The question is simple to state: what pressure gives Ag3Sb (Cu3Au type) a mean nearest-neighbour distance of 2.867 Å, to within 0.007 Å? Calculations with PBEsol in VASP provide the answer. The settings at which I am able to carry out runs are 0, 5, 10, 15 and 20 GPa.

At 0 GPa the calculation gives 2.971 Å. My result is too high at this point. Since pressure usually brings the atoms closer together, the next setting should be 5 GPa. It gives 2.928 Å. A straight line through the last two runs reaches the target at about 12.1 GPa. The nearest setting available is 10 GPa, which gives 2.893 Å. If I draw a straight line through the last two results, it meets the target near 13.7 GPa. I run the closest available setting, 15 GPa, and obtain 2.864 Å. This result lies within the tolerance of the target value, so no further run is needed.